Search for a wanted mean nearest-neighbour distance among crystals that contain carbon

Which of 11 crystals that contain carbon has a mean nearest-neighbour distance of 2.1782 Å, within 0.0060 Å? To answer this, the mean nearest-neighbour distance is calculated with MACE-MPA-0 in MACE 0.3.16 for one candidate after another. Below is a table of the candidates and their known mean atomic mass.

```json
[
  {"candidate": "VMnAlC (P-6m2)", "mean atomic mass (u)": 36.22},
  {"candidate": "NbC (NiAs type)", "mean atomic mass (u)": 52.46},
  {"candidate": "Mn6Hg2CN (P4/mmm)", "mean atomic mass (u)": 75.68},
  {"candidate": "Ga4C3 (R-3m)", "mean atomic mass (u)": 44.99},
  {"candidate": "Nb6CN2 (P-3m1)", "mean atomic mass (u)": 66.38},
  {"candidate": "Mn3InC (Pm-3m)", "mean atomic mass (u)": 58.33},
  {"candidate": "TiMoC2 (R-3m)", "mean atomic mass (u)": 41.96},
  {"candidate": "Fe4Si3C (R3)", "mean atomic mass (u)": 39.96},
  {"candidate": "Nb2Cr2CN (P2_1/m)", "mean atomic mass (u)": 52.64},
  {"candidate": "TaW2CN2 (Amm2)", "mean atomic mass (u)": 98.11},
  {"candidate": "TiMoC (I-4m2)", "mean atomic mass (u)": 51.94}
]
```

In earlier results for crystals that contain carbon, the mean atomic mass and the mean nearest-neighbour distance mostly rise together, so that a higher mean atomic mass tends to mean a larger mean nearest-neighbour distance. The candidates are picked with this in mind.

First, TiMoC2 is calculated, giving 2.1678 Å.

That is too low. A candidate with a higher mean atomic mass is needed, so Ga4C3 (44.99 u) comes next and gives 2.0168 Å.

For Ga4C3, the value moved away from the target rather than toward it. The mean atomic mass is therefore not all that counts, and the search goes on. Since the value is too low, the next choice is Mn6Hg2CN, with a higher mean atomic mass of 75.68 u. The result is 2.1682 Å.

This is too low, so the next candidate has a higher mean atomic mass: TaW2CN2, whose mean atomic mass is 98.11 u. It gives 2.1819 Å.

The result lies within the tolerance, which makes this the crystal the search set out to find.